Using GPAW with PBEsol, we calculate the Fermi velocity of one candidate at a time until one of the 10 crystals that contain silver comes within 0.3 ×10⁵ m/s of 3.3 ×10⁵ m/s.

For each candidate, the mean nearest-neighbour distance is known from previous calculations. We list these values first.

```
candidate     structure  mean nearest-neighbour distance (Å)
Ag2AuSn         Heusler                               2.8848
CoAg2          fluorite                               2.5575
TiAgPdSi          F-43m                               2.6840
CdAg2Sn           F-43m                               2.9507
Al3Ag            P4/mmm                               2.8215
MgAgSb     half-Heusler                               2.7990
InAg2Sb          P4/mmm                               3.0593
AgSn           I4_1/amd                               3.0334
Zn2AgSn           F-43m                               2.8748
AlAg          CsCl type                               2.7605
```

The search is guided by a trend seen in earlier results for crystals that contain silver, where a larger mean nearest-neighbour distance mostly goes with a higher Fermi velocity.

1. Our first calculation is for CdAg2Sn, with a result of 9.6 ×10⁵ m/s.
2. To bring the result down, we pick a crystal with a smaller mean nearest-neighbour distance, namely TiAgPdSi at 2.6840 Å. The calculation gives 2.6 ×10⁵ m/s.
3. A straight line through the last two results puts the target at a mean nearest-neighbour distance of about 2.7107 Å. Of the candidates left, AlAg comes nearest, with 2.7605 Å, and it gives 8.5 ×10⁵ m/s.

After three runs, the search ends without a match. The results so far, together with the rule that guided the search, place the wanted crystal at a mean nearest-neighbour distance between 2.6840 Å and 2.7605 Å, but none of the untried candidates falls in that range. The closest result was that of TiAgPdSi, at 2.6 ×10⁵ m/s.